Using SCAN in GPAW, candidates from 15 crystals that contain lithium are calculated one after another to find a minimum direct gap of 3.4 eV, within 0.2 eV. Structures used here come from an earlier relaxation with PBEsol. The table below lists the mean atomic mass, already known, for each candidate.

```
candidate                  mean atomic mass (u)
LiCoSe2 (R-3m)                            55.95
LiTa2CuO6 (R32)                           52.84
Li2CuI3 (P-3m1)                           76.35
NaLiTa2O6 (R3)                            48.78
CsLiO (Cmcm)                              51.95
Li8PbO6 (R-3)                             23.91
LiTaO3 (Cmcm)                             47.18
Li4SiO4 (P-1)                             13.32
LiNbO3 (R3c)                              29.57
LiCoO2 (R-3m)                             24.47
LiInSe2 (P3m1)                            69.93
Li2CuBr3 (P-3m1)                          52.86
Li2CuCl3 (P-3m1)                          30.63
LiSrH3 (cubic perovskite)                 19.52
Li8ZrO6 (R-3)                             16.18
```

Guiding the choice is a trend seen in earlier results for crystals that contain lithium, where a higher mean atomic mass mostly goes with a smaller minimum direct gap.

The first candidate is CsLiO, with a minimum direct gap of 1.9 eV.

With the result too low, Li2CuCl3 is chosen for its lower mean atomic mass of 30.63 u. It yields 3.1 eV.

According to a straight line through the last two points, a mean atomic mass of about 25.30 u should meet the target. The closest remaining choice, LiCoO2 at 24.47 u, gives 2.5 eV.

The result for LiCoO2 moved away from the target, against the rule of thumb, so the mean atomic mass is not all that counts. The search continues. Since the result is below the target, the next candidate has a lower mean atomic mass. The choice is Li4SiO4 (13.32 u), which gives 5.7 eV.

Linear estimation from the last two results suggests a mean atomic mass of about 21.33 u. With 19.52 u, LiSrH3 is the nearest candidate left. It yields 3.4 eV.

Here the search stops, since this crystal meets the target within the tolerance.